## Searching crystals of space group C2/m for a wanted net spin moment per atom

Task: which of 12 crystals of space group C2/m has a net spin moment per atom of 1.737 μB, within 0.070 μB? We calculate the net spin moment per atom with PBEsol in the unnamed plane-wave code, one candidate at a time. The table below shows the density of states near the Fermi level for each candidate. These values come from earlier calculations.

| candidate | DOS within 0.2 eV of the Fermi level (states/eV per atom) |
|---|---|
| CoPt2Rh | 1.420 |
| CoCuAg2 | 0.927 |
| Al5FeCu4 | 0.416 |
| CoRhIr2 | 1.138 |
| Ti3CrN4 | 0.356 |
| Cr2CoSe4 | 0.495 |
| Fe2Co4Ni | 1.003 |
| FeNi | 0.934 |
| Ti3Cr2N5 | 0.310 |
| Fe5Ni2 | 1.075 |
| Ni7Pt | 1.571 |
| MnFe5 | 1.114 |

For crystals of space group C2/m, earlier results show that a higher density of states near the Fermi level mostly goes with a larger net spin moment per atom. We use this to pick the next candidate.

First we calculate Fe5Ni2. Its net spin moment per atom is 1.846 μB.

The result is too high. Next comes a crystal with a lower density of states near the Fermi level. We take Fe2Co4Ni (1.003 states/eV per atom) and get 1.730 μB.

So this crystal is the one we wanted. We stop.